Finding the right strain along [001] under uniaxial stress for a chosen density in HfWO4 (P4/mmm)

We look for the strain along [001] under uniaxial stress that gives HfWO4 (P4/mmm) a density of 11.506 g/cm³, within 0.010 g/cm³. Each run is a PBEsol calculation in Quantum ESPRESSO. Runs were possible at a fixed set of settings only. These were -1.5, -0.75, 0, +0.75 and +1.5 %.

The search begins at -0.75 %, with a result of 11.660 g/cm³. The current value is too high. Here the physics helps, since stretching a crystal usually lowers its density. The next setting is therefore 0 %. It gives 11.605 g/cm³. Fitting a straight line to the last two runs gives about +1.35 %. So the next run is at +1.5 %. It gives 11.500 g/cm³. That meets the target of 11.506 g/cm³, so the search is over.